### Finding which of the crystals of space group Cmcm reach a wanted band gap

Here 10 crystals of space group Cmcm are screened for a band gap of 2.085 eV, within 0.100 eV. The band gap of each candidate is computed separately with PBE0@PBE in GPAW 26.7.0. The crystal structures had been relaxed with rev-vdW-DF2 before these calculations.

The mean atomic mass of each candidate is already known and listed below.

```
candidate,mean atomic mass (u)
InI,120.9
Ge3SO6,34.6
AlGaBN3,24.9
AlInBN3,32.4
Pb3TeO6,84.5
Pb3SeO6,79.7
Pb3SO6,75.0
PbSe,143.1
InBr,97.4
SnS,75.4
```

Earlier results for crystals of space group Cmcm show that those with a higher mean atomic mass mostly have a smaller band gap. This guides the choice of candidates.

Pb3TeO6 is calculated first. The result is 2.625 eV.

Since the result is too high, InBr is chosen next for its higher mean atomic mass of 97.4 u. It yields 2.122 eV.

This value is within the tolerance. The search thus ends after two runs with this crystal.